**Screening crystals of four elements by effective electron mass**

The search covers 12 crystals of four elements and seeks an effective electron mass of 0.510 mₑ, within 0.010 mₑ, using PBEsol in the unnamed plane-wave code for one candidate after another.

The table below lists the minimum direct gap for each candidate, taken from earlier calculations.

<table>
<tr><th>candidate</th><th>minimum direct gap (eV)</th></tr>
<tr><td>MgHf2ZnO6 (R3)</td><td>4.487</td></tr>
<tr><td>LaLuIn2O6 (R32)</td><td>2.714</td></tr>
<tr><td>BaSrHf2O6 (Fm-3m)</td><td>3.650</td></tr>
<tr><td>KSi2BO6 (P2_12_12_1)</td><td>5.452</td></tr>
<tr><td>Ba2SnPbO6 (I4/m)</td><td>0.487</td></tr>
<tr><td>AlGaInAs3 (Cm)</td><td>0.516</td></tr>
<tr><td>K2GaBO4 (F-43m)</td><td>3.390</td></tr>
<tr><td>MgGa2GeN4 (I-4)</td><td>1.939</td></tr>
<tr><td>CuCNO (Cm)</td><td>2.668</td></tr>
<tr><td>TaNbSb2O10 (Pm)</td><td>2.019</td></tr>
<tr><td>KLiTa2O6 (R32)</td><td>2.580</td></tr>
<tr><td>Sc2In2BN5 (Cm)</td><td>0.761</td></tr>
</table>

In earlier results for crystals of four elements, the effective electron mass is mostly larger when the minimum direct gap is larger. The candidates are chosen with this in mind.

1. The first candidate is Sc2In2BN5. Its effective electron mass is 0.248 mₑ.
2. Too low. A candidate with a larger minimum direct gap follows, namely MgGa2GeN4 at 1.939 eV, and yields 0.186 mₑ.
3. With MgGa2GeN4, the result drifts away from the target, so the rule based on the minimum direct gap does not hold here. Since the value lies below the target, the search picks K2GaBO4, whose minimum direct gap of 3.390 eV is larger. It gives 0.427 mₑ.
4. By a linear estimate, the target corresponds to a minimum direct gap of about 3.890 eV. Of the candidates left, BaSrHf2O6 with 3.650 eV comes closest and returns 0.463 mₑ.
5. The result falls short of the target. The search moves to a larger minimum direct gap and takes MgHf2ZnO6 (4.487 eV), which gives 0.412 mₑ.
6. The step to MgHf2ZnO6 goes the wrong way despite the rule of thumb. The minimum direct gap guides the search only roughly. Since the value lies below the target, the search picks KSi2BO6, whose minimum direct gap of 5.452 eV is larger. It gives 0.517 mₑ.

The search ends here, after six runs, with this crystal as the answer.